Task: find the strain along [111] under uniaxial stress at which the uniaxial stress of Co3InN (Pm-3m) reaches -0.894 GPa, within 0.200 GPa. Each run calculates the uniaxial stress with SevenNet-l3i5 in SevenNet 0.13.0. Each run must use one of the following settings: -2, -1, +1 and +2 %.

The search starts at +2 % with a result of 1.850 GPa. It is known that more stretching needs more tensile stress. As the value so far is too high, +1 % is chosen next and yields 0.931 GPa.

The last two runs give a linear estimate of about -1.0 %, so the next run is at -1 %, the nearest available setting. It gives -0.950 GPa. The result lies within the tolerance of the target, and the search stops after three runs.